Matching a target band gap within crystals that contain tantalum

This search goes through 17 crystals that contain tantalum to find one with a band gap of 1.916 eV, within 0.100 eV. The band gap is calculated for one candidate at a time, using RPBE in GPAW 26.7.0. The structures used here come from an earlier relaxation with PBE. The mean atomic mass is already known for every candidate, as listed below.

```
candidate   structure  mean atomic mass (u)
HfTaSi4          F222                 78.63
YTaO4           P-4m2                 55.64
NaLiTaNbO6         R3                 39.98
LaTiTaO6         P312                 51.52
Ba2TaFeO6      P4/mmm                 60.74
TaNbAsP          P3m1                 94.94
Hf3Ti2Ta3        Pmmm                146.76
LiTaO3            R3c                 47.18
TaMoN2          P-3m1                 76.23
Ta3Al3N8         R-3m                 52.56
LaTaPb2O6        Pmm2                 83.03
Li2TaNbS6          R3                 48.01
TaOsSb2O8         I-4                 61.89
Li2TaNbO6        P4/m                 38.37
Ta2Mo            Fmmm                152.62
Na2TaNbO6        P4/m                 41.58
Li2TaVO6           R3                 34.18
```

In earlier results for crystals that contain tantalum, the crystals with a smaller band gap were mostly the ones with a higher mean atomic mass, so we use the mean atomic mass to guide the search. Starting with Li2TaNbO6, we get 2.068 eV. Too high, so the next candidate should have a higher mean atomic mass. We take Na2TaNbO6 (41.58 u) and get 1.972 eV. This crystal meets the target of 1.916 eV within the tolerance, and the search ends.